## Locating a prescribed effective electron mass within a set of crystals that contain germanium

The question is which of 12 crystals that contain germanium has an effective electron mass of 0.32 mₑ, to within 0.03 mₑ. Candidates are calculated one after the other with HSE06 in VASP. The table below lists the band gap for each candidate. These values come from earlier calculations.

| candidate | band gap (eV) |
|---|---|
| Ca2GeO4 (I4/mmm) | 5.1 |
| Ge2Bi2O7 (Fd-3m) | 3.8 |
| MgGeAs2 (I-42d) | 1.5 |
| MgGeS3 (R-3) | 1.9 |
| Ge3PbTe4 (R3m) | 0.9 |
| Ti2SiGeO8 (I-4m2) | 4.4 |
| BeGeAs2 (I-42d) | 1.3 |
| ZnGeSb2 (I-42d) | 0.5 |
| Cs2Ge2O3 (R-3m) | 1.8 |
| MgGeSb2 (I-42d) | 0.9 |
| HfGeO4 (I4_1/amd) | 6.3 |
| GeS2 (I-42d) | 3.8 |

Among crystals that contain germanium, the band gap and the effective electron mass mostly rise together, according to earlier results. The search uses this relation.

For the first candidate, Ti2SiGeO8, the effective electron mass is 3.04 mₑ. Since the result is too high, a candidate with a smaller band gap is chosen. Ge3PbTe4 has a band gap of 0.9 eV and gives 0.19 mₑ. Fitting a straight line through the last two results points to a band gap of about 1.1 eV. BeGeAs2 is the closest candidate left, at 1.3 eV, and gives 0.31 mₑ. This crystal is therefore the one sought, and the search ends.